At which share of In replaced by Al does the Young's modulus of GaIn3P4 (Pm) reach 131 GPa, within 2 GPa? This was determined with r2SCAN calculations in the unnamed code. Runs are restricted to 0, 33.3, 66.7 and 100 %.

The first run, at 0 %, gives 97 GPa. The first run was made at one end of the available range, and its result was too low. Only settings on one side of it therefore remain, and the next run uses 33.3 %, which gives 107 GPa. Still short of the target, the search continues further on at 100 %, where the result is 130 GPa. This meets the target: at 100 % the value is 130 GPa, after three runs in total.

Below, the complete set of runs described in this section is given in the sequence in which they were made.

| share replaced (%) | Young's modulus (GPa) |
|---|---|
| 0 | 97 |
| 33.3 | 107 |
| 100 | 130 |